Identification of a crystal with a target formation energy among crystals of space group I422 that contain copper

Among 8 crystals of space group I422 that contain copper, one is to be found whose formation energy equals -0.06 eV/atom within a tolerance of 0.01 eV/atom. The candidates are calculated one after another, with PBE in GPAW.

Earlier calculations provide the mean nearest-neighbour distance for every candidate, as given in the following table.

<table>
<tr><th>candidate</th><th>mean nearest-neighbour distance (Å)</th></tr>
<tr><td>In4CuAu</td><td>2.880</td></tr>
<tr><td>In4CuPd</td><td>2.822</td></tr>
<tr><td>Al4CuIr</td><td>2.572</td></tr>
<tr><td>In4CuAg</td><td>2.881</td></tr>
<tr><td>LiIn4Cu</td><td>2.850</td></tr>
<tr><td>Al4CuRu</td><td>2.569</td></tr>
<tr><td>Al4CuRh</td><td>2.569</td></tr>
<tr><td>Al4CuPt</td><td>2.594</td></tr>
</table>

Among crystals of space group I422 that contain copper, a larger mean nearest-neighbour distance has mostly been found to go with a higher formation energy. The choice of candidates is guided accordingly.

The search is begun with Al4CuRh, for which -0.42 eV/atom is obtained. Since the result falls short of the target, the next candidate should have a larger mean nearest-neighbour distance. In4CuAu is chosen (2.880 Å), and -0.09 eV/atom is obtained. The value lies below the target. A candidate with a larger mean nearest-neighbour distance is therefore needed, and In4CuAg, with 2.881 Å, is calculated, giving -0.01 eV/atom. On the basis of the results obtained and the rule used to guide the search, the required crystal is expected to have a mean nearest-neighbour distance between 2.880 Å and 2.881 Å. None of the candidates not yet calculated falls within this interval. The closest value found is that of In4CuAu, -0.09 eV/atom, and the search is therefore ended after three runs.